We want to find the pressure that brings the density of ZnCuH3 (cubic perovskite) to 5.213 g/cm³, with a tolerance of 0.030 g/cm³, using PBE calculations in GPAW 26.7.0. Runs are available only at 0, 3, 6 and 12 GPa, and no intermediate settings may be used.

Our first run is made at 0 GPa, and it gives 5.003 g/cm³. So far the value is too low. Since pressure raises the density, the next setting should lie on the side that corrects this, and we therefore try 6 GPa, which gives 5.381 g/cm³.

The straight line through the two latest runs meets the target at about 3.3 GPa. Taking the nearest available setting, 3 GPa, we find 5.202 g/cm³. The result is within the tolerance of the target, so we stop here, having made three runs.

The runs discussed so far are gathered here, listed in the order in which they were performed.

```
pressure (GPa)  density (g/cm³)
0                         5.003
6                         5.381
3                         5.202
```